The strain along [11-20] under uniaxial stress giving a volume per atom of 21.80 Å³ ± 0.01 Å³ for LiMg2 (P-3m1) is sought. Runs are made with PET-OMat-S in UPET 0.3.1. Only the settings 0, +0.75, +1.5 and +2.25 % are available for calculation.

The search begins at 0 %, which gives 21.74 Å³. The value so far is too low. Since stretching a crystal usually gives it more volume, the next setting was taken on the side this indicates: +1.5 %, which gave 21.86 Å³. By a straight line through the two latest results, the target lies at about +0.75 %. The run at +0.75 %, nearest to it, gives 21.80 Å³. This meets the target of 21.80 Å³ within the tolerance. No further runs were made.